Which of the 8 crystals that contain silicon has a net spin moment per atom of 0.172 μB? A result within 0.020 μB is accepted, and the net spin moment per atom is obtained for each candidate separately from PBE calculations in ABINIT. Prior to these calculations, each crystal structure was relaxed with PBEsol.

The density of states near the Fermi level of each candidate is known from earlier calculations and is listed in the table below.

```
candidate	structure	DOS within 0.2 eV of the Fermi level (states/eV per atom)
VSiC2	P3m1	0.560
VNiSi	half-Heusler	1.318
Co2Ni2SiGe	P3m1	0.752
VPtSi	half-Heusler	0.785
Co2Pt2SiGe	P3m1	0.660
FeSi	rock salt	1.391
FeSi	zinc blende	1.511
CoSi	CsCl type	0.849
```

Earlier results for crystals that contain silicon show a tendency for a higher density of states near the Fermi level to go with a larger net spin moment per atom, and this tendency guides the search.

The first candidate chosen is VSiC2. Its net spin moment per atom is calculated as 0.115 μB. This is too low, so a crystal with a higher density of states near the Fermi level is taken next: Co2Pt2SiGe, whose density of states near the Fermi level is 0.660 states/eV per atom. It gives 0.184 μB. Since the target of 0.172 μB is met within the tolerance, this crystal is taken as the answer.